We search 15 crystals that contain selenium for a volume per atom of 25.662 Å³ within 0.300 Å³, running MACE-MPA-0 in MACE on one candidate after another.

We have the mean atomic mass for all candidates in advance, as listed here.

| candidate | structure | mean atomic mass (u) |
|---|---|---|
| ZnCd2SeS2 | Imm2 | 72 |
| Na4Mg2SeS3 | Fmm2 | 32 |
| Cd2Pb3Se5 | C2/m | 124 |
| Zn2Hg2SeS3 | P3m1 | 88 |
| Ba3CaRu2Se9 | P-3m1 | 91 |
| CuGeSe3 | R3c | 75 |
| Hg3SeS2 | Cm | 124 |
| LaScB2Se6 | R-3 | 68 |
| BaCu2SnSe4 | Ama2 | 87 |
| InCoAgSe3 | Cm | 86 |
| NaCuSe | P4/nmm | 55 |
| MgZn2Se3 | Immm | 65 |
| VMoSe4 | Pc | 77 |
| Mg3SeS2 | P3m1 | 36 |
| CoCu2PbSe4 | I-42m | 89 |

Among crystals that contain selenium, those with a higher mean atomic mass mostly have a larger volume per atom, according to earlier results. We use this to choose the next candidate.

We start with Ba3CaRu2Se9, which gives 27.623 Å³. That is too high, so the next candidate has a lower mean atomic mass: CuGeSe3, at 75 u. It gives 21.240 Å³. A straight line through the last two results puts the target at a mean atomic mass of about 86 u. The closest remaining candidate is InCoAgSe3, at 86 u, and it gives 25.696 Å³. This crystal satisfies the target of 25.662 Å³ within the tolerance, and the search closes after three runs.